## Adjusting biaxial strain in the (001) plane to reach a set minimum direct gap for VCoSi (half-Heusler)

The aim is to find the biaxial strain in the (001) plane at which the minimum direct gap of VCoSi (half-Heusler) comes to 0.952 eV, within 0.010 eV, using TPSS calculations in Quantum ESPRESSO. Before these calculations, all structures were relaxed with r2SCAN. Calculations can be carried out only at the following settings: 0, +1, +2 and +3 %.

The first run, at +3 %, gives 0.867 eV.

With the first run at the end of the available range and its result too low, all remaining candidates lie on one side. +1 % is tried next and gives 1.046 eV.

Next, a linear estimate through the last two runs gives about +2.1 %, so the run is made at +2 %, the nearest available. It gives 0.957 eV.

That result lies within the tolerance, so the search stops here after three runs.